This search covers 10 crystals of space group P3m1 that contain oxygen. The target is a longitudinal speed of sound of 5.575 km/s, within 0.080 km/s, calculated with PBEsol in VASP for one candidate at a time. From earlier calculations, the candidates have the following values of mean nearest-neighbour distance.

<table>
<tr><th>candidate</th><th>mean nearest-neighbour distance (Å)</th></tr>
<tr><td>MgZn8CdO10</td><td>1.982</td></tr>
<tr><td>LaCeO3</td><td>2.379</td></tr>
<tr><td>YGaO3</td><td>1.998</td></tr>
<tr><td>AlGaCO</td><td>1.915</td></tr>
<tr><td>LaLuO3</td><td>2.255</td></tr>
<tr><td>LaEuO3</td><td>2.368</td></tr>
<tr><td>Zr2HfPb3O9</td><td>2.108</td></tr>
<tr><td>Mg4TiSiO8</td><td>1.821</td></tr>
<tr><td>MgZnCd2O4</td><td>2.041</td></tr>
<tr><td>YBiO3</td><td>2.307</td></tr>
</table>

Previous calculations on crystals of space group P3m1 that contain oxygen show a tendency for the longitudinal speed of sound to be lower when the mean nearest-neighbour distance is larger, and this informs the selection.

First, MgZn8CdO10 is calculated, giving 5.801 km/s. The result exceeds the target, so the search turns to a larger mean nearest-neighbour distance. With MgZnCd2O4, whose mean nearest-neighbour distance is 2.041 Å, the value is 5.123 km/s. The last two results, joined by a straight line, point to a mean nearest-neighbour distance near 2.002 Å. The closest remaining candidate, YGaO3 (1.998 Å), gives 5.295 km/s. Status: no match. Wanted mean nearest-neighbour distance: between 1.982 Å and 1.998 Å, as inferred from the results so far and the search rule. Untried candidates in that range: none. Closest result: MgZn8CdO10, 5.801 km/s.